## Finding the pressure that gives GaAs (zinc blende) a chosen maximum zone-centre phonon frequency without LO shift

Which pressure gives GaAs (zinc blende) a maximum zone-centre phonon frequency without LO shift of 279 cm⁻¹? A deviation of up to 1 cm⁻¹ is accepted. The maximum zone-centre phonon frequency without LO shift is calculated with PBEsol in VASP. Calculations can be done for 0, 2, 4 and 6 GPa and for no other setting.

At 0 GPa, the result is 263 cm⁻¹. The result is too low, and the first run sat at the edge of the range. So only one direction is left. Running 4 GPa gives 279 cm⁻¹. Close enough to the target of 279 cm⁻¹. The search ends after two runs.